# Reaching a target density in Al5Ir (R-3c) by adjusting the biaxial strain in the (0001) plane

For Al5Ir (R-3c), the aim is a density of 5.860 g/cm³, within 0.009 g/cm³. The biaxial strain in the (0001) plane is varied, and each setting is calculated with RPBE in SIESTA. Runs can be carried out at -1.6, -0.8, 0, +0.8 and +1.6 %, and at no other setting.

The search begins at +1.6 %, which yields 5.826 g/cm³. The value so far is too low. It is known that stretching a crystal usually lowers its density. The next run therefore uses +0.8 %, which gives 5.865 g/cm³. The target of 5.860 g/cm³ is thus met within the tolerance. The search ends after two runs.